At which biaxial strain in the (10-10) plane does the volume per atom of Al2PN (P3m1) reach 14.73 Å³, within 0.03 Å³? Calculations with PBEsol in Quantum ESPRESSO should answer this. Only a fixed set of settings can be run here: -1.2, 0, +1.2 and +2.4 %.

A first run at 0 % comes out at 14.94 Å³. The value so far is too high. Since stretching a crystal usually gives it more volume, the next setting to try is -1.2 %. It gives 14.73 Å³. Close enough to the target of 14.73 Å³. The search ends after two runs.